### Target minimum direct gap of AgBr (rock salt): scan over pressure

This search looked for the pressure at which AgBr (rock salt) had a minimum direct gap of 3.297 eV, within 0.010 eV. All runs used GFN1-xTB in tblite 0.8.0. The available settings were 0, 1.5, 3 and 6 GPa, and no runs were made at other values.

At 0 GPa, the first calculation gave 3.076 eV.

The first result, obtained at the end of the available range, was too low. Only one direction was left to search, and 1.5 GPa was tried next. It gave 3.135 eV.

The last two runs, joined by a straight line, pointed to about 5.6 GPa. The next run was therefore made at 6 GPa, the nearest available setting, and gave 3.297 eV.

That result was close enough to 3.297 eV, so the search stopped after three runs.

All runs made so far are collected in the following table in the order they were carried out.

```
pressure (GPa),minimum direct gap (eV)
0,3.076
1.5,3.135
6,3.297
```